A search over number of layers for a chosen band gap of SnO (P4/nmm)

The aim was to find the number of layers at which the band gap of SnO (P4/nmm) reached 2.945 eV, within 0.100 eV. This was done with LDA calculations in FLEUR MaX-R8.1. Relaxation of the crystal structures had been carried out beforehand with rev-vdW-DF2. Runs were possible at 1, 2, 3 and 5 layers and at no intermediate or further settings.

The first value obtained, at 2 layers, was 1.162 eV. The value lay below the target, but one run did not indicate the direction of change. A second run at 1 layer gave 2.941 eV. Since this fell within the tolerance, the search stopped after two runs.